The question here is which of 11 crystals of three elements has a minimum direct gap of 0.656 eV, to within 0.090 eV. I calculated the minimum direct gap of the candidates one after another with r2SCAN+D3(BJ), using VASP. All calculations start from structures that I relaxed previously with PBEsol.

I list below the mean atomic mass of each candidate, which is known in advance.

```
candidate          mean atomic mass (u)
Sn2CO6 (C222)                     38.38
K4ZnP2 (R-3m)                     40.53
GaAlN2 (Cm)                       31.18
Si2GeN4 (P2_1/m)                  26.40
Ba2PbAs2 (Cmc2_1)                126.34
Si3Ge3N8 (C2)                     29.59
KSbO3 (Fd-3m)                     41.77
CdPbTe2 (P3m1)                   143.70
Ge2SiN4 (P2_1/m)                  32.77
YbMg2Sb2 (P-3m1)                  93.04
Sn2IF3 (Cmcm)                     70.22
```

For crystals of three elements, previous results indicate that the minimum direct gap is mostly smaller when the mean atomic mass is higher. This guided my selection.

The search opened with Sn2CO6, which yielded 2.296 eV. The result lies above the target, which calls for a higher mean atomic mass. I took Ba2PbAs2, at 126.34 u, and its calculation gave 0.716 eV. This crystal is therefore the one I was looking for.